Among 12 crystals that contain iron, the task is to find one with a net spin moment per atom of 2.15 μB, within 0.06 μB. The net spin moment per atom is calculated with PBE in the unnamed code, one candidate at a time.

The following table gives the density of states near the Fermi level of the candidates, based on earlier calculations.

| candidate | DOS within 0.2 eV of the Fermi level (states/eV per atom) |
|---|---|
| Sc2Fe3Ru3C2 (P-4m2) | 0.91 |
| Fe4Co3Ni (I4/mmm) | 1.05 |
| V3Ga2Fe3N2 (P-4m2) | 0.76 |
| KTi2FeO6 (P4/mmm) | 0.18 |
| FePdB2 (I-4m2) | 0.62 |
| FeCo2Pd (P4mm) | 0.85 |
| Fe2CoNiB4 (Pm) | 0.49 |
| FeCoPt2 (F-43m) | 1.05 |
| BaHfFe2O6 (P4/mmm) | 0.59 |
| LaYFe2O6 (P4/mmm) | 0.50 |
| Fe2Co2Ni3Pt (P4mm) | 0.69 |
| Fe2RuSbO6 (R3) | 0.54 |

Among crystals that contain iron, a higher density of states near the Fermi level has mostly gone together with a larger net spin moment per atom in earlier results, and the search uses this to choose the next candidate.

Starting with FePdB2, the calculated net spin moment per atom is 0.21 μB. That is too low. A candidate with a higher density of states near the Fermi level is needed, so Fe4Co3Ni (1.05 states/eV per atom) comes next and gives 2.14 μB. This is the crystal the search was looking for.